The question: which of 14 crystals that contain bismuth has an elastic constant C12 of 17.7 GPa, within 2.0 GPa? The elastic constant C12 is calculated with PBE in VASP 6.6.1, one candidate at a time.

For each candidate, earlier calculations provide the formation energy. These values are collected below.

| candidate | formation energy (eV/atom) |
|---|---|
| BaLiBi (P-62m) | -0.8006 |
| Al3BiSb2 (I-4m2) | -0.0800 |
| Rb2Mg2BiSb (P4mm) | -0.5250 |
| YBiO4 (I4_1/amd) | -1.8648 |
| LaBi3 (Cu3Au type) | -0.5639 |
| K2Ca2BiAs (P4mm) | -0.7682 |
| TaSi2BiO8 (I-4m2) | -2.3601 |
| ScBi (rock salt) | -0.6780 |
| Ga3BiP2 (I-4m2) | -0.1740 |
| K2NbBiO6 (Fm-3m) | -1.8177 |
| YPdBi (half-Heusler) | -0.9470 |
| KBiS2 (R-3m) | -0.7986 |
| Bi2TeO2 (I4/mmm) | -0.9011 |
| LiBiO3 (R-3) | -1.2064 |

We know something from earlier results. In crystals that contain bismuth, the elastic constant C12 is mostly lower when the formation energy is higher. The search uses this.

The first candidate is Ga3BiP2. Its elastic constant C12 comes out as 26.1 GPa. The result is too high. Al3BiSb2 has a higher formation energy, namely -0.0800 eV/atom. It comes out at 17.8 GPa. The target was 17.7 GPa. This crystal meets it, so the search stops here.